This section searches 12 crystals that contain cobalt for a volume per atom of 13.6 Å³, with a tolerance of 0.4 Å³. Each candidate is calculated in turn with PBE using VASP 6.6.1. Each candidate's mean atomic mass is known in advance and appears in the following table.

| candidate | structure | mean atomic mass (u) |
|---|---|---|
| KCoO4 | I4_1/a | 27.0 |
| NdCo2Pb2 | P4/nmm | 135.3 |
| Cr6Co16Si7 | I4/mmm | 50.1 |
| CoPdSi2 | Pmn2_1 | 55.4 |
| MnCo2Si | Heusler | 50.2 |
| La5Mg11Co6 | Cmmm | 59.8 |
| TlCoSb | Pna2_1 | 128.4 |
| V6Co8Ni8Ge7 | Fm-3m | 60.5 |
| LuCo9Ge2 | I4_1/amd | 70.9 |
| CoPdSi2 | Pmc2_1 | 55.4 |
| CoO | I-4m2 | 37.5 |
| DyCo2GeSn | I4mm | 94.3 |

For crystals that contain cobalt, earlier results indicate that the mean atomic mass and the volume per atom mostly rise together: a higher mean atomic mass tends to accompany a larger volume per atom. The choice of candidates follows this.

1. First, CoO is calculated, giving a volume per atom of 11.3 Å³.
2. The result lies below the target. The search therefore moves to CoPdSi2 (Pmn2_1), whose mean atomic mass is higher at 55.4 u, and obtains 13.4 Å³.

This crystal matches the target 13.6 Å³, so the search stops here after two runs.